This section describes a search for the biaxial strain in the (10-10) plane that brings the band gap of SiBPN4 (R3) to 4.438 eV, within a tolerance of 0.030 eV. All runs used r2SCAN in the unnamed plane-wave code. Only the settings 0, +1.5, +3 and +4.5 % are accessible in these calculations.

A first run at +1.5 % gives 4.657 eV.
The result is too high, but with only one point the direction of change is unknown. A second run at 0 % gives 4.790 eV.
Fitting a straight line to the last two points gives an estimate of about +4.0 %. The next run is at the nearest available setting, +4.5 %, and gives 4.331 eV.
A straight line through the last two runs reaches the target at about +3.5 %. The nearest available setting is +3 %, which gives 4.505 eV.
The target of 4.438 eV lies between the results for the neighbouring settings +3 % and +4.5 %, but neither result is within the tolerance. The closest is +3 %, with 4.505 eV. A straight line between the two results reaches the target at about +3.6 %.